Among 13 crystals that contain cadmium, the search looks for one with a bulk modulus of 174.1 GPa (within 5.0 GPa). Each candidate is calculated separately with SevenNet-l3i5 in SevenNet.

Earlier calculations give the formation energy for every candidate, as shown in the following table.

```
candidate             formation energy (eV/atom)
Cd3Ni4Si3 (Pm)                             -0.28
MnCdTe2 (R3m)                              -0.29
CdPbSb4O12 (P-31m)                         -1.41
Cd2Si2Sb3As (C2)                            0.03
MnCdTe2 (P312)                             -0.19
Sr4MgCdSi4O14 (P-4)                        -2.84
Al4CdCuO8 (F-43m)                          -2.34
MgCdS2O8 (Amm2)                            -1.61
GaInCd2O5 (P6_3/mmc)                       -1.37
ZnCd2Hg3Te3Se3 (Cm)                        -0.35
ZnCdCu2O4 (P4/mmm)                         -0.68
MgZnCd2O4 (Amm2)                           -1.49
MgZnCdS3 (P3m1)                            -0.94
```

Among crystals that contain cadmium, earlier results suggest that the bulk modulus mostly falls as the formation energy rises. The search uses this to choose the next candidate.

GaInCd2O5 is calculated first, with a result of 130.0 GPa.

Too low, so the next choice is Al4CdCuO8, whose formation energy is lower (-2.34 eV/atom). The result is 176.5 GPa.

The result for Al4CdCuO8, 176.5 GPa, is within the tolerance, so the search ends here after two runs.